Among 10 crystals of space group R-3m, one with a minimum direct gap of 0.325 eV, within 0.070 eV, is sought. Candidates are calculated one at a time with LDA (VWN) in FLEUR. The crystal structures come from an earlier relaxation with r2SCAN. The candidates and their known mean atomic mass are as follows:

| candidate | mean atomic mass (u) |
|---|---|
| ScAgF4 | 38.1 |
| Cs2O | 93.9 |
| Pb2SeS | 131.4 |
| SiGe5N8 | 35.9 |
| Ca3ZnO4 | 31.2 |
| CuRhO2 | 49.6 |
| CdPbSe2 | 119.4 |
| Mg2ZnCdO4 | 36.3 |
| NaCoO2 | 28.5 |
| TaCuN2 | 68.1 |

The choice is guided by earlier results for crystals of space group R-3m: where the mean atomic mass is higher, values of minimum direct gap are mostly lower.

First comes Cs2O, which gives 1.335 eV.

The value is too high, so Pb2SeS is tried next for its higher mean atomic mass of 131.4 u. It gives 0.287 eV.

This is the crystal that was looked for, and the search ends.